The question is which of 12 crystals that contain oxygen has a band gap of 5.923 eV, within 0.200 eV. The band gap is calculated with revPBE in Quantum ESPRESSO 7.5, for one candidate at a time. All structures had first been relaxed with PBEsol.

The table lists each candidate with its mean atomic mass, which is already known.

| candidate | structure | mean atomic mass (u) |
|---|---|---|
| MgSnO3 | R-3 | 38.2 |
| CdCuSn2O6 | R3 | 50.9 |
| SiO2 | P6_222 | 20.0 |
| ZrSiO4 | Cmmm | 30.6 |
| HfVO4 | I4_1md | 48.9 |
| CdFeO2 | P4/mmm | 50.1 |
| SrCaZr2O6 | Amm2 | 40.6 |
| Si3GeO8 | C2/m | 23.7 |
| Al4GaBi3O12 | R3 | 49.8 |
| Na2SiO3 | Cmc2_1 | 20.3 |
| ZrO2 | P4_2/nmc | 41.1 |
| SrLi2TaNbO7 | Cmmm | 40.6 |

For crystals that contain oxygen, a higher mean atomic mass mostly goes with a smaller band gap. The search uses this as a guide.

Al4GaBi3O12 is the first candidate. Its band gap is 2.650 eV. Since this is too low, ZrSiO4 is chosen next. Its mean atomic mass, 30.6 u, is lower. It gives 1.533 eV. Against the rule of thumb, ZrSiO4 moved the result away from the target. So the mean atomic mass is only a rough guide. The search goes on. Since the result falls short of the target, we moved to a lower mean atomic mass and calculated SiO2 (20.0 u), obtaining 5.886 eV. This is the crystal that was looked for. The search ends here.